For MoSe2 (single layer), we searched for the biaxial strain in its plane yielding a mean nearest-neighbour distance of 2.578 Å within 0.001 Å, with each run calculated at the GFN1-xTB level in tblite. Runs can be carried out only at 0, +0.75, +1.5 and +2.25 %, with no intermediate settings.

Starting at 0 %, we obtain 2.572 Å. It is known that stretching a crystal usually moves its atoms apart. As the value reached so far is too low, the search moves to the side this points to, where +0.75 % gives 2.578 Å. This value is within the tolerance, so the search ends after two runs.